The question is which of these 12 crystals of space group P4mm has a net spin moment per atom of 0.240 μB, within 0.060 μB. The net spin moment per atom is calculated with WC in FLEUR, one candidate at a time. All geometries come from an earlier relaxation with PBE.

For each candidate, the density of states near the Fermi level from earlier calculations is as follows.

```
candidate   DOS within 0.2 eV of the Fermi level (states/eV per atom)
Sc2V2SiGe                                                       0.936
TiCoCuPd                                                        0.462
Cd3CoAgRu3                                                      1.130
FeNiPtW                                                         0.820
CoNiPdPt                                                        1.175
MnFeCo3Pd3                                                      0.952
MnFeCo3Pt3                                                      1.031
TiCoCuPt                                                        0.455
MnFeCo3Ni3                                                      1.073
Gd2AlCo2As                                                      0.879
Co3Ni4Cu3                                                       1.000
Cd3CoCu3Ag                                                      0.565
```

The choice follows a trend seen in earlier results for crystals of space group P4mm: those with a higher density of states near the Fermi level mostly have a larger net spin moment per atom as well.

1. First up is MnFeCo3Pt3. Its net spin moment per atom comes out at 1.498 μB.
2. To bring the value down, the next candidate has a lower density of states near the Fermi level: Cd3CoCu3Ag (0.565 states/eV per atom). The result is 0.166 μB.
3. Since the value falls short, a candidate with a higher density of states near the Fermi level comes next. That is FeNiPtW (0.820 states/eV per atom), which gives 0.822 μB.

The closest we got was 0.166 μB for Cd3CoCu3Ag. Based on the computed values and the rule the search followed, the density of states near the Fermi level we are looking for should lie between 0.565 states/eV per atom and 0.820 states/eV per atom. There is no untried candidate in that range, so the search stops here.